## Finding the biaxial strain in the (001) plane that gives Nb2MoO8 (Cmm2) a wanted volume per atom

Calculations with PET-OMAD-S in UPET are used to determine the biaxial strain in the (001) plane at which the volume per atom of Nb2MoO8 (Cmm2) comes to 14.606 Å³, within a tolerance of 0.030 Å³. A run is possible at each of 0, +1, +2 and +3 %, and these are the only settings we can use.

The first run, at 0 %, gives 13.959 Å³.

The result up to this point is too low. It is known that stretching a crystal usually gives it more volume, so the setting has to be shifted accordingly, and with +2 % the calculation gives 14.368 Å³.

The linear estimate based on the two most recent runs is about +3.2 %. Since +3 % is the nearest setting available, we calculate there and find 14.595 Å³.

The result is close enough to the target value of 14.606 Å³ to fall within the tolerance, and the search is complete after three runs.